Using MACE-MPA-0 in MACE, we search for the biaxial strain in the (11-20) plane that gives MgSnN2 (P3m1) an in-plane stress of −1.696 GPa, within 0.300 GPa. Calculations were possible only at -1.6, -0.8, +0.8 and +1.6 %.

Starting with −1.6 %, we get −2.964 GPa. The value so far is too low. Since more stretching needs more tensile stress, the next setting should lie on the side that corrects this, so we try −0.8 %, which gives −1.508 GPa. That is close enough to the target of −1.696 GPa, and the search stops after two runs.